**Tuning the lattice parameter a of Ni3S4 (Fd-3m) by pressure**

At what pressure would the lattice parameter a of Ni3S4 (Fd-3m) reach 9.144 Å, within 0.010 Å? Calculations with r2SCAN in VASP were used to find out. Only a fixed set of settings was available for the simulations: 0, 4, 8 and 12 GPa.

The first run, at 0 GPa, gave 9.386 Å. With the current value too high, the search drew on a basic fact: pressure usually shortens the lattice parameters. Following it, the next run was made at 4 GPa and gave 9.295 Å. Fitting a straight line to the last two runs gave an estimate of about 10.6 GPa. The closest available setting was 12 GPa, and it yielded 9.144 Å. This matched 9.144 Å closely enough, and the search was complete.